Search over pressure for a prescribed minimum direct gap of LiCuS (half-Heusler)

The aim here is to find the pressure for which LiCuS (half-Heusler) has a minimum direct gap of 1.93 eV, to within 0.02 eV. Calculations were carried out with the unnamed code at the PBEsol+U level. Runs are available at 0, 4, 8 and 12 GPa and at no other settings.

The initial setting of 0 GPa results in 1.61 eV. Since the first run was made at an extreme setting and the value obtained was too low, the remaining settings all lie on one side. Of these, 4 GPa is the next, and it gives 1.77 eV. A linear estimate based on the last two points places the target near 8.0 GPa. We therefore ran at 8 GPa, the closest setting available, and obtained 1.92 eV. This meets the target within the tolerance, and the search is therefore complete.

The runs discussed in this section are tabulated below in order of execution.

| pressure (GPa) | minimum direct gap (eV) |
|---|---|
| 0 | 1.61 |
| 4 | 1.77 |
| 8 | 1.92 |